The search concerned HfO2 (P2_1/c): at which biaxial strain in the (001) plane would its volume per atom be 11.47 Å³, within 0.04 Å³? It was carried out with PET-OMat-S in UPET 0.3.1. Only the settings -3, -1.5, 0, +1.5 and +3 % were open to calculation.

The value obtained in the first run, at 0 %, was 11.67 Å³.
The current result was too high. As stretching a crystal usually gives it more volume, the setting was moved to -1.5 %, where the value came out at 11.48 Å³.
It fell within the tolerance, so the search stopped at this point.